This search looks for a crystal with a shear modulus of 26.8 GPa, within 1.0 GPa, among 10 crystals of space group Imm2 that contain phosphorus. Each candidate in turn gets a PBEsol calculation in the unnamed code. The following table lists the formation energy for each candidate, taken from earlier calculations.

| candidate | formation energy (eV/atom) |
|---|---|
| CuSi2P3 | −0.234 |
| Al5SbAs2P2 | −0.398 |
| In3Sb2P | −0.092 |
| AlGaInP3 | −0.380 |
| Al2In3P5 | −0.351 |
| In3SbAsP | −0.126 |
| TaNbP2 | −1.071 |
| In5Sb2P3 | −0.124 |
| Al3AsP2 | −0.528 |
| In5As2P3 | −0.200 |

The search draws on earlier results for crystals of space group Imm2 that contain phosphorus, which show that a higher formation energy mostly comes with a lower shear modulus.

For the first candidate, Al3AsP2, the calculation yields a shear modulus of 43.6 GPa.

Since the value is too high, the next choice is Al2In3P5, with a higher formation energy of −0.351 eV/atom. The calculation returns 37.0 GPa.

Too high, so we turn to CuSi2P3, whose formation energy of −0.234 eV/atom is higher. It gives 56.3 GPa.

For CuSi2P3, the rule of thumb fails: the result moves away from the target. The formation energy is therefore only a rough guide, and we keep searching. To bring the result down toward the target, we choose a higher formation energy: In3Sb2P with −0.092 eV/atom, giving 23.4 GPa.

From a straight line through the two latest points, the target lies at a formation energy of about −0.107 eV/atom. Among the rest, In5Sb2P3 with −0.124 eV/atom is closest. It returns 26.5 GPa.

This crystal matches the target of 26.8 GPa, so no further candidate is needed.